# Which of the crystals that contain calcium reaches a target linear thermal expansion coefficient at 300 K

Using LDA in Quantum ESPRESSO, we calculate the linear thermal expansion coefficient at 300 K of 11 crystals that contain calcium one after another until one reaches 10.55 ×10⁻⁶/K within 0.30 ×10⁻⁶/K. Earlier calculations report the shear modulus of all candidates, and the table below summarises these values.

| candidate | structure | shear modulus (GPa) |
|---|---|---|
| CaSe | rock salt | 37.9 |
| CaO | rock salt | 87.0 |
| CaF2 | fluorite | 47.5 |
| Ca2SeS | P4/mmm | 41.3 |
| CaH2 | fluorite | 34.4 |
| CaTe | rock salt | 28.0 |
| CaCl2 | fluorite | 17.3 |
| SrCaO2 | P4/mmm | 72.7 |
| SrCaS2 | P4/mmm | 40.3 |
| CaTl | CsCl type | 21.9 |
| CaS | rock salt | 45.5 |

For crystals that contain calcium, earlier results link a higher shear modulus to a smaller linear thermal expansion coefficient at 300 K in most cases, which directs the search.

The first candidate, CaTe, gives 14.55 ×10⁻⁶/K.

To bring the value down, we select CaS, whose shear modulus of 45.5 GPa is higher, and obtain 12.40 ×10⁻⁶/K.

Since the result is too high, the next candidate has a higher shear modulus. For CaF2 (47.5 GPa), we obtain 15.85 ×10⁻⁶/K.

For CaF2, the value departs from the target instead of approaching it, so shear modulus only partly guides the choice. We proceed with further candidates. Since the result is too high, the next candidate has a higher shear modulus. For SrCaO2 (72.7 GPa), we obtain 12.96 ×10⁻⁶/K.

Being above the target, this points to a crystal with a higher shear modulus, and CaO, at 87.0 GPa, yields 10.59 ×10⁻⁶/K.

This crystal meets the requirement, and no further candidates need checking.